### Picking a crystal with a set lattice parameter a from crystals of space group P-42m that contain oxygen

The question is which of 10 crystals of space group P-42m that contain oxygen has a lattice parameter a of 4.76 Å, within 0.01 Å. The lattice parameter a is calculated with PBE in GPAW, one candidate at a time. Already known for every crystal is the mean atomic mass, given in the table below.

| candidate | mean atomic mass (u) |
|---|---|
| MgZn2SnO4 | 42.2 |
| ZrTi3O8 | 30.2 |
| CaMgZn2O4 | 32.4 |
| ZrHf3O8 | 62.9 |
| Zr2HfGeO8 | 46.8 |
| Zn4TeSe2O | 70.4 |
| ZrHf2TiO8 | 52.0 |
| MgZn2CdO4 | 41.4 |
| CaZnCd2O4 | 49.3 |
| MgZn2CuO4 | 35.3 |

For crystals of space group P-42m that contain oxygen, earlier results suggest that a higher mean atomic mass usually comes with a larger lattice parameter a, so the choice follows that trend.

The first candidate is MgZn2SnO4, and its lattice parameter a comes out as 4.85 Å. To bring the value down, MgZn2CuO4 is next, as its mean atomic mass is lower (35.3 u). The result is 4.63 Å. From a linear estimate, the target should be near a mean atomic mass of 39.4 u. Among the remaining crystals, MgZn2CdO4 (41.4 u) is closest and gives 4.75 Å. It falls within the tolerance, so the crystal has been found.